We search for the strain along [001] under uniaxial stress that brings the band gap of Ba2TiSnO6 (P4/mmm) to 1.941 eV, allowing 0.005 eV, using vdW-DF-cx in SIESTA. Structures used here come from earlier relaxations with PBE. The available runs cover 0, +1, +2 and +3 % and no other settings.

The search begins at +2 %, which gives 1.905 eV. The result falls short of the target. To find the direction, we run at 0 % and obtain 1.971 eV. A straight line through the last two runs reaches the target at about +0.9 %. The nearest available setting is +1 %, which gives 1.938 eV. The result is close enough to 1.941 eV, and no further runs are needed.